# Tuning the band gap of TeSe5 (C2) by biaxial strain in the (010) plane

The aim here is to find the biaxial strain in the (010) plane at which the band gap of TeSe5 (C2) reaches 0.241 eV, within 0.004 eV. The calculations use PBEsol in VASP. Only the settings 0, +0.5, +1 and +1.5 % were available for the calculations.

The first run, at 0 %, gives 0.268 eV. With the first run at an extreme setting and its value too high, every remaining setting lies on one side of it. Of these, we take +0.5 % next, and it gives 0.240 eV. With this result inside the tolerance, we can stop the search. Between the runs, an interpolation gives about +0.482 % for exactly 0.241 eV.